The aim is to find the pressure at which TiSi (Cmmm) has a volume per atom of 14.36 Å³ (tolerance 0.04 Å³). Calculations were run with PET-OMat-S in UPET. The available settings are limited to 0, 2.5, 5 and 7.5 GPa.

A first calculation at 5 GPa returns 14.07 Å³.
It is known that pressure lowers the volume per atom. As the value at this point was too low, 0 GPa was chosen next and returned 14.61 Å³.
The last two runs, joined by a straight line, point to about 2.3 GPa. Taking the nearest available setting, 2.5 GPa, gives 14.33 Å³.
The result falls within the tolerance, which completes the search.